Among 11 crystals of space group Pnnm, we looked for one with a maximum zone-centre phonon frequency without LO shift of 255.2 cm⁻¹, allowing 10.0 cm⁻¹, and evaluated the candidates one by one with MACE-MPA-0 in MACE 0.3.16. Below, each candidate is shown with its known mean atomic mass.

```
candidate  mean atomic mass (u)
FeS2                      39.99
RuAs2                     83.64
FeTe2                    103.68
CuAuSn2                  124.48
LaAuS2                   100.00
RuSb2                    114.86
FeP2                      39.26
MgNb2S4                   48.34
MgSi2B2                   20.42
LaAuO2                    91.97
CoPdSn2                  100.69
```

Since crystals of space group Pnnm with a higher mean atomic mass have mostly shown a lower maximum zone-centre phonon frequency without LO shift in earlier results, the candidates are chosen with this in mind.

We started with MgNb2S4, which gives 394.9 cm⁻¹.

Since the result is too high, we chose LaAuO2, whose mean atomic mass is higher at 91.97 u, and obtained 534.7 cm⁻¹.

The outcome for LaAuO2 runs against the rule of thumb, showing that the mean atomic mass does not account for everything. The search continued. Since the result is too high, we chose CuAuSn2, whose mean atomic mass is higher at 124.48 u, and obtained 189.4 cm⁻¹.

The last two results, taken on a straight line, call for a mean atomic mass near 118.28 u, and the best match remaining, RuSb2 with 114.86 u, gives 229.3 cm⁻¹.

Joining the last two results by a straight line suggests a mean atomic mass of roughly 108.62 u. The closest remaining candidate is FeTe2, at 103.68 u, which yields 253.1 cm⁻¹.

The target, 255.2 cm⁻¹, is thus matched within the tolerance, and the search ends with this crystal after five runs.